For In4AsP3 (Cm), we look for the biaxial strain in the (001) plane giving a mean nearest-neighbour distance of 2.5598 Å, accepting results within 0.0005 Å. The calculations use PBEsol in VASP 6.6.1. No intermediate settings are available, as runs are limited to 0, +0.5, +1 and +1.5 %.

The first run, at 0 %, gives 2.5559 Å. At this point the result is too low. It is known that stretching a crystal usually moves its atoms apart, so the search moves to +1 %, obtaining 2.5625 Å.

Drawing a straight line through the two most recent points suggests about +0.59 %. The closest setting that can be used is +0.5 %, yielding 2.5595 Å. With this value inside the tolerance, the workflow finishes.